The task is to find the biaxial strain in the (0001) plane at which Al2O3 (R-3) has a minimum direct gap of 7.63 eV, to within 0.06 eV, using calculations with HSE06 in VASP 6.6.1. The crystal structures used here had been relaxed beforehand with PBE. The set of possible settings is fixed: runs can be made at -4.5, -3, -1.5 and 0 %, but not at any other value.

As a starting point we take 0 %, and the result is 7.51 eV. Run one took an extreme setting and fell short. Settings on one side are all that is left. Trying -3 % gives 8.06 eV. One of the runs at -3 % and 0 % is above the target and the other below, so we choose -1.5 % between them. The result is 7.80 eV. The search ends without a match. The neighbouring settings -1.5 % and 0 % give results on either side of the target of 7.63 eV, but neither falls within the tolerance. The closer of the two is 0 %, with 7.51 eV, and a straight line between the two results would reach the target at about -0.6 %.